**Data on AlAs (zinc blende): pressure and the resulting volume per atom**

The question is which pressure gives AlAs (zinc blende) a volume per atom of 22.87 Å³, within 0.03 Å³. It is answered by calculations with PBE, carried out in CP2K 2026.2. Calculations are available only at the following settings: 0, 0.5, 1, 1.5 and 2 GPa.

The first run, at 0 GPa, gives 23.54 Å³. As the result to date is too high, and because pressure lowers the volume per atom, the search moves to 0.5 GPa. This gives 23.37 Å³.

A straight line through the last two runs reaches the target at about 1.97 GPa. The nearest available setting is 2 GPa, which gives 22.89 Å³. The result agrees with the target of 22.87 Å³ within the tolerance, so the search stops here.

For reference, the runs described above are tabulated here in the order in which they were performed.

```
pressure (GPa)  volume per atom (Å³)
0                              23.54
0.5                            23.37
2                              22.89
```